The question is at which share of Mn replaced by Fe the maximum atomic spin moment of Mn3Co2Ni7 (P2/m) reaches 3.546 μB, within 0.010 μB, and r2SCAN calculations in the unnamed plane-wave code are used to find it. We can run the calculation at 0, 33.3, 66.7 and 100 % and at no other setting.

A first calculation at 33.3 % comes out at 3.519 μB. That is lower than wanted. To find out in which direction to move, a second run was done at 66.7 %, with the result 3.446 μB. The change went the wrong way, so the next run is at 0 %, on the other side. That yields 3.548 μB. That falls within the tolerance, so no further runs are needed.